Calculations with r2SCAN, performed in VASP, are used to determine the biaxial strain in the (001) plane at which Sr2VO4 (I4/mmm) attains a volume per atom of 13.23 Å³, to within 0.02 Å³. The set of settings at which calculations were possible is limited to -1.5, -0.75, 0, +0.75 and +1.5 %.

A first run is made at 0 %, giving 13.13 Å³. Given that the present result is too low, and given that stretching a crystal usually gives it more volume, the appropriate next setting is +1.5 %. It gives 13.35 Å³.

A straight line through the preceding two runs meets the target at approximately +0.68 %. Since +0.75 % is the nearest setting available, the calculation is made there, giving 13.24 Å³. With this result inside the tolerance, the search is complete after three runs.